### Selection of a crystal with a given band gap from crystals of space group I2_12_12_1 that contain phosphorus

A band gap of 0.354 eV, within 0.050 eV, is looked for among 8 crystals of space group I2_12_12_1 that contain phosphorus. Candidates are calculated singly with r2SCAN in GPAW.

The table below gives the known mean atomic mass of every candidate.

\begin{tabular}{lr}
\hline
candidate & mean atomic mass (u) \\
\hline
CdAsP & 72.77 \\
ZnSiAsP & 49.84 \\
AlGaAsP & 50.65 \\
MgGeAsP & 50.71 \\
ZnGeAsP & 60.98 \\
CdPbAsP & 106.38 \\
ZnGeSbP & 72.69 \\
CdSnAsP & 84.25 \\
\hline
\end{tabular}

Earlier results for crystals of space group I2_12_12_1 that contain phosphorus show that those with a higher mean atomic mass mostly have a smaller band gap. This was used to guide the choice of candidates.

The search is started with ZnSiAsP. Its band gap is found to be 1.405 eV. With the result above the target, CdSnAsP is calculated next, as its mean atomic mass of 84.25 u is higher. This yields 0.349 eV. With this, the sought crystal is found, and no further candidates were calculated.